Which of the 13 crystals of space group P-3m1 reaches a longitudinal speed of sound of 4.994 km/s, within 0.200 km/s, follows from calculations with PBEsol in the unnamed code, run for one candidate at a time. The candidates and their known mean atomic masses are as follows.

```
candidate   mean atomic mass (u)
Sc3Sb2S                    68.41
ZnNiPb2                   134.62
AlCu2Pt                    87.29
Hf2TiCN2                   74.15
Ti3Mo3C2O4                 43.29
Ba3Ti2SnO9                 51.36
Sc5GaN6                    31.55
ScAlInN3                   38.13
Y3Mg2Al                    57.05
Hf2TiC3                    73.48
AgPtBi2                   180.23
TaNbN2                     75.47
GaInCu2O4                  46.95
```

For crystals of space group P-3m1, earlier results link a higher mean atomic mass to a lower longitudinal speed of sound in most cases. The choice of the next candidate follows this trend.

A calculation for Ba3Ti2SnO9, the first candidate, gives a longitudinal speed of sound of 6.911 km/s. Since the value lies above the target, the search picks AlCu2Pt, whose mean atomic mass of 87.29 u is higher. It gives 4.936 km/s. This crystal is the one the search looks for, so the search stops here.